Runs with PET-MAD-S 1.6 in UPET 0.3.1 are used to pin down the strain along [010] under uniaxial stress at which the volume per atom of TiTaNbN3 (Imm2) equals 10.26 Å³, to within 0.01 Å³. Runs can only be done at -0.5, 0, +0.5 and +1 %. Nothing in between is available.

A first calculation at 0 % comes out at 10.30 Å³. Current result too high. Physically, stretching a crystal usually gives it more volume. That points towards −0.5 %, which returns 10.26 Å³. That is within the tolerance of the target, so the search stops here after two runs.